## Which of the crystals of three elements meets a target mean nearest-neighbour distance

The aim is to find, among 12 crystals of three elements, one with a mean nearest-neighbour distance of 2.5793 Å, give or take 0.0300 Å. Candidates are calculated one by one with PET-OMAD-S in UPET 0.3.1. The mean atomic mass of each candidate is already known and is listed below.

| candidate | mean atomic mass (u) |
|---|---|
| SrAs2C (R-3m) | 62.37 |
| PbSnS2 (R-3m) | 97.51 |
| MgSb2O6 (C2/m) | 40.42 |
| AlIn6N7 (I-4m2) | 58.14 |
| Ti5Nb2N7 (C2/m) | 37.37 |
| Pd3Pt5Si8 (Pm) | 94.96 |
| InTlS2 (P6_3/mmc) | 95.83 |
| GeSn2Pb5 (Pmm2) | 168.26 |
| IrWO4 (Cmmm) | 73.34 |
| Al3InAs4 (P-4m2) | 61.93 |
| HgZnTe2 (P-4m2) | 130.29 |
| TiPdGe2 (Pmn2_1) | 74.89 |

For crystals of three elements, earlier data suggest the mean atomic mass and the mean nearest-neighbour distance mostly rise together: a higher mean atomic mass usually means a larger mean nearest-neighbour distance. This steers the search.

1. The first candidate is AlIn6N7, with a mean nearest-neighbour distance of 2.1087 Å.
2. Since the value falls short, we turn to PbSnS2, with a higher mean atomic mass of 97.51 u. The result is 2.8922 Å.
3. A linear estimate from the last two results points to a mean atomic mass of about 81.79 u. The closest remaining candidate is TiPdGe2 (74.89 u), which gives 2.5680 Å.

This crystal meets the target, so the search is done.